# Search among crystals of space group Pm-3n for a target density

The aim is to find, among 8 crystals of space group Pm-3n, one with a density of 5.76 g/cm³, within 0.10 g/cm³. Candidates are calculated one by one with PW91 in VASP. The mean atomic mass of each candidate is already known and is listed below.

```
candidate	mean atomic mass (u)
V3Sb	68.6
V3Si	45.2
V3Co	52.9
Nb3Ga	87.1
Nb3In	98.4
Nb3Al	76.4
V3Au	87.4
Nb3Ir	117.7
```

Trend from earlier results, limited to crystals of space group Pm-3n: higher mean atomic mass, mostly higher density. Candidates are picked accordingly.

First calculated: V3Sb, at 7.58 g/cm³. Too high. The next choice is V3Si, whose mean atomic mass is lower at 45.2 u. It yields 5.77 g/cm³. This crystal meets the criterion, so no further candidates are checked.